At which pressure does the density of CaSn2PbO6 (Pmm2) come to 7.503 g/cm³, within 0.050 g/cm³? The search answers this with r2SCAN calculations in VASP. Calculations are available only at 0, 3, 6 and 12 GPa.

The first run is at 0 GPa. It gives 7.143 g/cm³. A result that is too low calls for a change of setting. The change is chosen because pressure raises the density. 6 GPa is taken next. It yields 7.414 g/cm³.

The change was in the right direction but too small. So the search moves on to 12 GPa. The value there is 7.651 g/cm³. Settings 6 GPa and 12 GPa are neighbours. One result lies above 7.503 g/cm³, the other below it. Both are outside the tolerance. The closer result belongs to 6 GPa and is 7.414 g/cm³. A linear estimate places the target at about 8.3 GPa.

For reference, the following table gives every run in the order in which it was made.

| pressure (GPa) | density (g/cm³) |
|---|---|
| 0 | 7.143 |
| 6 | 7.414 |
| 12 | 7.651 |